### Search among crystals that contain chlorine for a given density

Among 14 crystals that contain chlorine, one with a density of 7.65 g/cm³, within 0.30 g/cm³, is sought. The density is obtained with PBE in VASP 6.6.1, one candidate per run.

For each candidate, the mean atomic mass is available in advance:

```
candidate  structure  mean atomic mass (u)
SrMgCl4       P4/mmm                    42
Ga2Cl         I4/mmm                    58
SmTa3Cl2      I4/mmm                   127
Rb3Cl         I4/mmm                    73
ErCl       CsCl type                   101
Ba2BCl        P6/mmm                    80
Li5Cl3        P4/mmm                    18
Na4ICl3           P1                    41
SmTa3Cl2       P-3m1                   127
MgAl2Cl2        C2/m                    30
Pt2B2Cl         P4mm                    89
Na3Cl2         P-3m1                    28
B3N2Cl        P6/mmm                    16
Be3PdCl3       Pm-3m                    34
```

The choice is guided by earlier results for crystals that contain chlorine: a higher density is mostly found where the mean atomic mass is higher. The first calculation, for Na3Cl2, yields a density of 1.70 g/cm³. Since the value is below the target, a crystal with a higher mean atomic mass is chosen next. This is ErCl (101 u), which gives 7.73 g/cm³. The value falls inside the tolerance. This is the crystal the search was for.